Finding the biaxial strain in the (001) plane that gives CaF2 (rutile) the wanted minimum direct gap

For CaF2 (rutile) we search for the biaxial strain in the (001) plane that gives a minimum direct gap of 8.87 eV within 0.01 eV. Each run is an HSE06@PBE calculation in GPAW 26.7.0. The atomic positions and cell shapes used here were obtained earlier with PBE. Only 0, +1.2, +2.4 and +3.6 % are available as settings for a run.

The first run, at 0 %, gives 8.92 eV.

With the first run at an end of the range and its value too high, there is just one side left to search. Next in line is +2.4 %, giving 8.87 eV.

This is within the tolerance, and the search is complete after two runs.